## Ionisation energy of AlGaIn2Sb4 (R3m) as a function of thickness of a film with (11-20) faces

The target is an ionisation energy of 4.50 eV ± 0.01 eV for AlGaIn2Sb4 (R3m). The required thickness of a film with (11-20) faces is found from revPBE runs in SIESTA 5.4.2. All crystal structures had been relaxed with PBE prior to these calculations. The accessible settings are restricted to 4.6, 6.8, 9.1 and 11.4 Å.

The run at 4.6 Å returns 4.71 eV. The opening run at an extreme setting came out too high, which leaves settings on one side only. At 9.1 Å, the value is 4.46 eV.

Since the results at 4.6 Å and 9.1 Å enclose the target, we calculate at 6.8 Å and obtain 4.50 eV. This satisfies the tolerance, and the search is complete after three runs.